### Search over biaxial strain in the (0001) plane for a set in-plane stress in SiSn3C2 (P3m1)

This brief seeks the biaxial strain in the (0001) plane that brings the in-plane stress of SiSn3C2 (P3m1) to -2.9 GPa within 0.5 GPa, using rVV10 in the unnamed code. The choice of setting is confined to -2.4, -1.2, +1.2 and +2.4 %.

First run: 4.2 GPa at +2.4 %. With the result too high and given that more stretching needs more tensile stress, the search moves to +1.2 %: 2.3 GPa.

The straight line through the two most recent runs meets the target at about -2.1 %. At -2.4 %, the nearest setting, the result is -5.5 GPa. Drawing a straight line through the last two results gives about -1.2 %, so the next run is at -1.2 %, the nearest setting. It gives -2.6 GPa. This is within the tolerance, so the search ends.

All runs described above are listed below in the order in which they were carried out.

\begin{tabular}{lr}
\hline
strain (\%) & in-plane stress (GPa) \\
\hline
2.4 & 4.2 \\
1.2 & 2.3 \\
-2.4 & -5.5 \\
-1.2 & -2.6 \\
\hline
\end{tabular}